This memo records a search for the share of B replaced by C at which CrWB8 (C2/m) reaches a lattice parameter a of 7.4367 Å, give or take 0.0020 Å. All runs use PET-OMat-S in UPET. Only the following settings can be run: 0, 4.17, 6.25 and 12.5 %.

Starting point: 6.25 %, with a result of 7.4519 Å.

That is too high, and one run does not tell me which direction to go, so I tried 0 % next. It gives 7.4816 Å.

A linear estimate from the last two points puts the target near 9.4 %. I ran the closest setting, 12.5 %, and got 7.4375 Å.

This is close enough to the target of 7.4367 Å, and the search ends after three runs.

I list the runs here in the sequence in which I carried them out.

| share replaced (%) | a (Å) |
|---|---|
| 6.25 | 7.4519 |
| 0 | 7.4816 |
| 12.5 | 7.4375 |